The share of P replaced by As is sought at which AlP (zinc blende) has a density of 3.671 g/cm³ within 0.070 g/cm³. Each run is a PBEsol calculation in Quantum ESPRESSO. The choice of setting is restricted to 0, 25, 50, 75 and 100 %.

At 25 %, the first result is 2.724 g/cm³. Too low, with no direction known from one run. A second run at 50 % gives 3.069 g/cm³. A straight line through the last two runs reaches the target at about 94 %. The nearest available setting, 100 %, gives 3.695 g/cm³. This meets the target within the tolerance, and no further runs are needed.

Below, the same runs appear in the order in which they were carried out.

```
share replaced (%)  density (g/cm³)
25                            2.724
50                            3.069
100                           3.695
```